This entry documents a search among 13 crystals of three elements for a transverse speed of sound of 1.179 km/s (tolerance 0.100 km/s), evaluating candidates individually with SevenNet-l3i5 in SevenNet. Values of mean nearest-neighbour distance from earlier calculations are available for all candidates and are shown here.

| candidate | structure | mean nearest-neighbour distance (Å) |
|---|---|---|
| CsRbBr2 | P4/mmm | 3.70 |
| TaFe2W | Heusler | 2.63 |
| HgGeO3 | R32 | 2.02 |
| CoCuSn8 | C222 | 2.71 |
| Al5CuPt | Cm | 2.59 |
| Hf3NbN4 | Pm-3m | 2.26 |
| Al2Co3Cu3 | R-3m | 2.44 |
| HfWO5 | Cc | 1.90 |
| GaInSe2 | P4/mmm | 2.87 |
| Sc3AlN4 | Pm | 2.04 |
| HfTi2N3 | P2_1/m | 2.14 |
| Ni3PdSi4 | Pmc2_1 | 2.32 |
| SiSn3O8 | C2 | 1.91 |

In earlier results for crystals of three elements, the transverse speed of sound was mostly lower when the mean nearest-neighbour distance was larger. This tendency is used to select among the candidates.

For HgGeO3, the first crystal calculated, the transverse speed of sound is 1.676 km/s. As the result exceeds the target, the next candidate should have a larger mean nearest-neighbour distance. Hf3NbN4, with 2.26 Å, yields 2.865 km/s. The result for Hf3NbN4 moved away from the target, contrary to the rule of thumb. The mean nearest-neighbour distance therefore does not determine the outcome alone. To bring the result down, a crystal with a larger mean nearest-neighbour distance is chosen, namely GaInSe2 at 2.87 Å, and it yields 1.870 km/s. The value is above the target. Next comes a crystal with a larger mean nearest-neighbour distance: CsRbBr2, at 3.70 Å. Its result is 1.222 km/s. As the result falls within the tolerance, this crystal is the one the search was for.